**Which biaxial strain in the (100) plane brings the band gap of BaSrHfTiO6 (Pmmm) to a set value?**

For BaSrHfTiO6 (Pmmm), find the biaxial strain in the (100) plane that gives a band gap of 2.408 eV, to within 0.009 eV. You compute each setting with PBEsol in the unnamed plane-wave code. Only the settings -2, -1, 0, +1 and +2 % are available for runs.

The first run, at -1 %, gives 2.447 eV.

The value is above the target. A single run gives no direction, so you try -2 % next and get 2.450 eV.

That step made things worse, so you turn back and try 0 %, which yields 2.403 eV.

With this result the search is complete.

An interpolation between the runs puts exactly 2.408 eV at about -0.11 %.